At which biaxial strain in the (001) plane does the volume per atom of KLaTiO4 (P4/nmm) equal 14.102 Å³, within 0.020 Å³? Calculations with r2SCAN in VASP 6.6.1 settle it. Only -1.6, -0.8, 0, +0.8 and +1.6 % can be used. Other settings are not available for runs.

The first run is at 0 %. It gives 14.205 Å³.
So far the result is too high. Since stretching a crystal usually gives it more volume, the search moves to -0.8 %. That run gives 14.113 Å³.
The result meets the target of 14.102 Å³ within the tolerance. The search stops after two runs.